### Matching a wanted shear modulus among crystals of space group R-3m

The question is which of 16 crystals of space group R-3m has a shear modulus of 44 GPa, within 1 GPa. The shear modulus is calculated with PBE+D3(BJ) in the unnamed code, for one candidate at a time. The table below lists the mean nearest-neighbour distance of each candidate. These values come from earlier calculations.

```
candidate,mean nearest-neighbour distance (Å)
AlP,2.2993
MnPbI4,3.0652
In2Te3,2.9501
GaS,2.3441
Bi2Te2S,3.0103
Sb2Se3,2.8360
As,2.5347
In2Se3,2.7203
Nb2Mo2O11,1.8117
Bi3SbSe6,2.8671
Bi2Te2O,2.8212
Bi3SbS6,2.7340
BP,1.8542
InP,2.3906
ZnCl2,2.4691
Bi2Te3,3.1034
```

Among crystals of space group R-3m, the mean nearest-neighbour distance and the shear modulus mostly move in opposite directions. So a larger mean nearest-neighbour distance points to a lower shear modulus. This guides the next choice.

The search begins with Bi2Te2O, which gives 19 GPa. The result is too low. The next candidate is As, with a smaller mean nearest-neighbour distance of 2.5347 Å. It gives 45 GPa. This crystal is the one sought. The search took two runs.